Target: density of 6.53 g/cm³ (tolerance 0.20 g/cm³). Candidates: 12 crystals that contain germanium. Method: PET-OMat-S, UPET, one candidate per run.

Known values of mean atomic mass for all candidates:

```
candidate	mean atomic mass (u)
ZrNbSiGe (R3m)	71.2
GeSnPb3 (Cm)	162.6
Co3NiSi3Ge (Pm)	49.0
PdPt3SiGe3 (Pm)	117.2
TiGe3 (I4/mmm)	66.4
Pd2SiGe (Pmn2_1)	78.4
Si5Ge3 (Amm2)	44.8
Ge2Sn5C3 (R3m)	77.5
GeSnO2 (Imma)	55.8
Co2Ge (P6_3/mmc)	63.5
BeCu2GeTe2Se2 (C2)	77.7
NiPdGe (Pmn2_1)	79.2
```

In earlier results for crystals that contain germanium, mean atomic mass and density mostly rise together: a higher mean atomic mass means a higher density. This informs which candidate is tried.

1. The first candidate is GeSnPb3. Its density is 7.13 g/cm³.
2. The value is too high. NiPdGe, whose mean atomic mass is lower at 79.2 u, is calculated next and gives 9.51 g/cm³.
3. The result for NiPdGe moved away from the target, contrary to the rule of thumb. Mean atomic mass is therefore not the only factor. Since the value is above the target, Co3NiSi3Ge is chosen for its lower mean atomic mass (49.0 u). Result: 6.66 g/cm³.

This crystal fits the search, which ends after three runs.